## Searching crystals of space group Pm that contain silicon for a given maximum zone-centre phonon frequency without LO shift

We are looking among 14 crystals of space group Pm that contain silicon for one with a maximum zone-centre phonon frequency without LO shift of 242 cm⁻¹, give or take 6 cm⁻¹. Each candidate is calculated separately with PET-OMat-S in UPET 0.3.1. Here is the mean atomic mass of every candidate, which we know beforehand.

```json
[
  {"candidate": "Ni2IrSi2Ge", "mean atomic mass (u)": 73},
  {"candidate": "Si3Ge3P8", "mean atomic mass (u)": 39},
  {"candidate": "Si4GeSn2C", "mean atomic mass (u)": 54},
  {"candidate": "Ti3VSi3Ge", "mean atomic mass (u)": 44},
  {"candidate": "NiPt3Si4", "mean atomic mass (u)": 95},
  {"candidate": "Zr2PtWSi4", "mean atomic mass (u)": 84},
  {"candidate": "NiPd3Si2Ge2", "mean atomic mass (u)": 72},
  {"candidate": "Zr3HfSi4", "mean atomic mass (u)": 71},
  {"candidate": "ZrHf3Si3Ge", "mean atomic mass (u)": 98},
  {"candidate": "Co2Pd3Pt2Si", "mean atomic mass (u)": 107},
  {"candidate": "VCo4Ni3Si4", "mean atomic mass (u)": 48},
  {"candidate": "Ti3Co2Pt2Si", "mean atomic mass (u)": 85},
  {"candidate": "Nb3IrSi4", "mean atomic mass (u)": 73},
  {"candidate": "Ni3PdRu4Si4", "mean atomic mass (u)": 67}
]
```

Among crystals of space group Pm that contain silicon, a higher mean atomic mass has mostly gone with a lower maximum zone-centre phonon frequency without LO shift in earlier results. That guides which candidate we try.

First up is VCo4Ni3Si4, which gives 428 cm⁻¹.

Too high. We move to a higher mean atomic mass and take NiPt3Si4, with 95 u, which gives 426 cm⁻¹.

Too high, which points to a higher mean atomic mass. Co2Pd3Pt2Si, at 107 u, gives 244 cm⁻¹.

The search stops with this crystal, since it is the one we were looking for.